Objective: find the biaxial strain in the (10-10) plane at which the in-plane stress of IrRu (WC type) reaches −4.215 GPa within 0.800 GPa. Each run is a PBEsol calculation in Quantum ESPRESSO 7.5. Runs are available only at the following settings: -1, -0.5, +0.5 and +1 %.

The initial calculation at +0.5 % yields 3.776 GPa. As more stretching needs more tensile stress, a value that is too high indicates on which side to continue. The next run uses −1 % and yields −8.166 GPa. From a linear estimate the target lies at about −0.50 %. At −0.5 %, the nearest available setting, the value is −3.984 GPa. The tolerance is met. No further runs are made.

Runs, in chronological order:

\begin{tabular}{lr}
\hline
strain (\%) & in-plane stress (GPa) \\
\hline
0.5 & 3.776 \\
-1 & -8.166 \\
-0.5 & -3.984 \\
\hline
\end{tabular}